Question: which of 13 crystals that contain carbon reaches a minimum direct gap of 0.6 eV, within 0.1 eV? I answer it one calculation at a time, with PBE in CP2K 2026.2. The structures were relaxed beforehand with PBEsol.

Known mean atomic mass for all candidates:

| candidate | structure | mean atomic mass (u) |
|---|---|---|
| Si3C3N8 | P-6 | 17 |
| Si7SnC8 | R3m | 26 |
| Sn2CN4 | Aea2 | 44 |
| Sn2CO6 | C222 | 38 |
| SiC4 | R-3m | 15 |
| GeSe4C | C2/m | 67 |
| HfSi4C5 | R3m | 35 |
| Ag2CO3 | P2_1/m | 46 |
| SiPbC2 | P3m1 | 65 |
| Si6GeC7 | R3m | 23 |
| KLaC2O6 | C2/m | 30 |
| VAlC2 | R3m | 25 |
| NiCO3 | R-3c | 24 |

My choice follows earlier results for crystals that contain carbon, in which the minimum direct gap is mostly smaller where the mean atomic mass is higher.

First candidate: NiCO3. Result: 1.9 eV. That is above the target. Next is Sn2CN4, with a higher mean atomic mass of 44 u. Result: 2.0 eV. The result for Sn2CN4 moved away from the target, against the rule of thumb. So the mean atomic mass is not all that counts. I continue. Since the value exceeds the target, the next candidate should have a higher mean atomic mass. The choice falls on GeSe4C (67 u), which gives 0.6 eV. This is the crystal I was looking for.